Which of 13 crystals that contain indium has an effective hole mass of 2.726 mₑ, within 0.010 mₑ? We calculate the effective hole mass with r2SCAN+D3(BJ)-ATM in the unnamed code, one candidate after another.

Earlier calculations give the minimum direct gap of each candidate, as the following table lists.

| candidate | structure | minimum direct gap (eV) |
|---|---|---|
| Ga2In2Se3S | P3m1 | 1.129 |
| CaInAsO | P6_3mc | 1.336 |
| In4SbP3 | P-43m | 0.380 |
| Al2GaIn2P5 | R3m | 1.542 |
| Al2GaIn2As5 | R3m | 0.680 |
| In7AsP6 | Cm | 0.923 |
| Al2GaIn2N5 | R3m | 1.104 |
| In4AsP3 | P3m1 | 0.806 |
| GaIn4P5 | R3m | 0.917 |
| Sc4InN5 | I4/mmm | 0.599 |
| AlInCdO4 | R3m | 1.672 |
| GaInSe2 | R3m | 0.922 |
| AlIn5N6 | P31m | 0.634 |

Among crystals that contain indium, a larger minimum direct gap mostly goes with a larger effective hole mass, according to earlier results. The search uses this to pick the next candidate. The first candidate is Al2GaIn2P5, and its effective hole mass comes out as 0.288 mₑ. Since the result is too low, the next candidate has a larger minimum direct gap. We choose AlInCdO4 (1.672 eV) and obtain 2.728 mₑ. The result matches the target within the tolerance, which identifies this crystal as the one sought.